The volume per atom of crystals of space group Pm-3m that contain nitrogen and a search for a target value

The task is to find, among 11 crystals of space group Pm-3m that contain nitrogen, a crystal whose volume per atom is 12.06 Å³ to within 0.40 Å³. I run PBE calculations in CP2K for one candidate after another. The following list shows the mean atomic mass of all candidates, which is available before the search begins.

```
candidate	mean atomic mass (u)
ScGa3N4	38.77
Ti4C3N	30.19
Ti3InN4	39.31
Lu3InN	130.75
HfTi3N4	47.26
CdCo3N	60.64
Hf3InN4	88.29
Ga3AlN4	36.52
TlSn3N	114.90
Cr3CuN	46.71
HfCr3N4	48.81
```

Within crystals of space group Pm-3m that contain nitrogen, the earlier data show that a higher mean atomic mass usually means a larger volume per atom. This guides which crystal I look at next. The first candidate is Lu3InN. Its volume per atom comes out as 20.57 Å³. The result lies above the target. Next I take CdCo3N, with a lower mean atomic mass of 60.64 u, and obtain 11.46 Å³. That is too low, so I turn to a crystal with a higher mean atomic mass: Hf3InN4, whose mean atomic mass is 88.29 u. It gives 12.11 Å³. This crystal meets the requirement, so no further candidates need to be checked.